**Finding the pressure that gives YSc2InN4 (P4mm) a chosen lattice parameter a**

The question is: what pressure brings the lattice parameter a of YSc2InN4 (P4mm) to 3.26 Å, to within 0.01 Å? The calculations use PBE in CP2K. For this question, the set of allowed settings is fixed: 0, 2.5, 5 and 7.5 GPa.

Starting at 5 GPa, the calculation gives 3.28 Å.

At this point the result is too high. It is known that pressure usually shortens the lattice parameters. Applying this, the next setting is 7.5 GPa, and the run gives 3.26 Å.

The result meets the target of 3.26 Å within the tolerance. The search stops here.